The aim is the biaxial strain in the (001) plane at which FeCu2SiTe4 (Fmm2) has an in-plane stress of 1.028 GPa, to within 0.100 GPa. Calculations use PBEsol in GPAW. Runs are restricted to -1.6, -0.8, +0.8 and +1.6 %, and the search is confined to these settings.

At −0.8 %, the first calculation gives −0.566 GPa. It is known that more stretching needs more tensile stress. Because the current value is too low, the next run used +1.6 % and obtained 1.071 GPa. That result is within the tolerance, and the search stops after two runs. Between the runs, interpolation puts exactly 1.028 GPa at about +1.537 %.